This entry searches 10 crystals of space group R-3m for a band gap of 1.084 eV within 0.090 eV, calculating one candidate at a time by HSE06 in VASP. The structures used here had been relaxed beforehand with PBEsol, not with the method of the calculations themselves. Known beforehand is the mean atomic mass of each candidate. It is listed here.

```
candidate,mean atomic mass (u)
RbLuS2,81
KLaO2,53
NaRhO2,39
CdPb3S4,108
Ba2PBr,96
Mg6As3P,40
NaSbSe2,76
InCo3SnS2,68
Bi,209
ScGaN2,36
```

In earlier results for crystals of space group R-3m, crystals with a higher mean atomic mass mostly had a smaller band gap. I rely on this when picking the next candidate. A first calculation, for ScGaN2, gives a band gap of 2.691 eV. To bring the value down I take Ba2PBr, whose mean atomic mass of 96 u is higher. It yields 1.870 eV. The value exceeds the target. Next comes CdPb3S4, with a higher mean atomic mass of 108 u, and it gives 1.066 eV. This is the crystal I was looking for.